### Tuning the volume per atom of YBiTeO2 (I4mm) by strain along [100] under uniaxial stress

For YBiTeO2 (I4mm), the strain along [100] under uniaxial stress is varied until the volume per atom comes within 0.02 Å³ of 19.47 Å³, with each setting calculated in UPET at the PET-OMat-S+D3(BJ) level. No setting other than 0, +0.8, +1.6 and +2.4 % can be used in a run.

The search is started at 0 %, where 19.28 Å³ is found. The next setting is +1.6 %, since the value so far is too low and stretching a crystal usually gives it more volume. The run with +1.6 % returns 19.56 Å³.

The last two runs are joined by a straight line, which meets the target at roughly +1.09 %. A run at +0.8 %, the nearest available setting, yields 19.46 Å³. With this result inside the tolerance, the search is complete after three runs.